Which of the 12 crystals of two elements reaches a density of 8.24 g/cm³, within 0.50 g/cm³, follows from calculations with LDA in VASP, run for one candidate at a time.

For every candidate, the mean atomic mass is already known and appears in the table.

| candidate | mean atomic mass (u) |
|---|---|
| Y2C (R-3m) | 63 |
| BN (P-1) | 12 |
| WS2 (R3m) | 83 |
| MgB2 (P6/mmm) | 15 |
| TiNi (CsCl type) | 53 |
| PtBi (NiAs type) | 202 |
| InP (P1) | 73 |
| HfB (NiAs type) | 95 |
| GaN (P6_3/mmc) | 42 |
| CaMg (R-3m) | 32 |
| HfN (NiAs type) | 96 |
| HfSi2 (Cmcm) | 78 |

Earlier results for crystals of two elements show that those with a higher mean atomic mass mostly have a higher density. This guides the choice of candidates.

The first candidate is Y2C. Its density is 4.86 g/cm³.

The result falls short of the target. The search moves to a higher mean atomic mass and takes HfB (95 u), which gives 11.18 g/cm³.

A straight line through the last two results reaches the target at a mean atomic mass near 80 u. Nearest among those left is HfSi2 (78 u), with a result of 8.34 g/cm³.

This crystal meets the target of 8.24 g/cm³, so no further candidate follows.